### Target Young's modulus within crystals that contain magnesium

This search goes through 12 crystals that contain magnesium, one at a time, until one shows a Young's modulus of 78.83 GPa within 8.00 GPa. Method: PET-OMat-S in UPET. Mean nearest-neighbour distance of each candidate, from earlier calculations:

```json
[
  {"candidate": "MgFe2B2 (I4/mmm)", "mean nearest-neighbour distance (Å)": 2.095},
  {"candidate": "MgCuSeS (Pmm2)", "mean nearest-neighbour distance (Å)": 2.360},
  {"candidate": "MgAlMo4 (C2/m)", "mean nearest-neighbour distance (Å)": 2.680},
  {"candidate": "Mg3SnTe2S2 (P4/mmm)", "mean nearest-neighbour distance (Å)": 2.763},
  {"candidate": "Mg2Cd4SeS5 (P3m1)", "mean nearest-neighbour distance (Å)": 2.530},
  {"candidate": "Mg3MnO4 (C2/m)", "mean nearest-neighbour distance (Å)": 2.134},
  {"candidate": "Mg2ZnCdTe4 (P3m1)", "mean nearest-neighbour distance (Å)": 2.775},
  {"candidate": "Ba2Mg4PbSb3 (P-4m2)", "mean nearest-neighbour distance (Å)": 3.087},
  {"candidate": "KMgF3 (cubic perovskite)", "mean nearest-neighbour distance (Å)": 2.194},
  {"candidate": "Mg7SeS6 (Imm2)", "mean nearest-neighbour distance (Å)": 2.474},
  {"candidate": "Mg3Zn3Se4S2 (P-4m2)", "mean nearest-neighbour distance (Å)": 2.465},
  {"candidate": "Mg2ZnCd4HgTe8 (Imm2)", "mean nearest-neighbour distance (Å)": 2.794}
]
```

Among crystals that contain magnesium, a larger mean nearest-neighbour distance has mostly gone with a lower Young's modulus in earlier results, so that guides which candidate to try. The first candidate is MgCuSeS. Its Young's modulus comes out as 29.93 GPa. To raise the result, the next crystal has a smaller mean nearest-neighbour distance: Mg3MnO4, at 2.134 Å. Its calculation gives 237.36 GPa. The last two results give a linear estimate of about 2.307 Å for the mean nearest-neighbour distance. Among the remaining crystals KMgF3 is closest, at 2.194 Å. It gives 105.84 GPa. Search closed without a match. The results so far and the search rule put the wanted mean nearest-neighbour distance between 2.194 Å and 2.360 Å, but no untried candidate falls in that range. Closest: KMgF3, at 105.84 GPa.